Question: for which strain along [0001] under uniaxial stress is the volume per atom of AlInO3 (P6_3/mmc) equal to 10.889 Å³, within 0.004 Å³? I settle it with calculations at the PBEsol level in the unnamed plane-wave code. Only the following settings can be computed: -1, -0.5, 0, +0.5 and +1 %.

My first calculation is at 0 %, and the result is 10.912 Å³.
−0.5 % is the next setting I try, because the value is too high and stretching a crystal usually gives it more volume. It yields 10.891 Å³.
This satisfies the tolerance, so no further run is needed.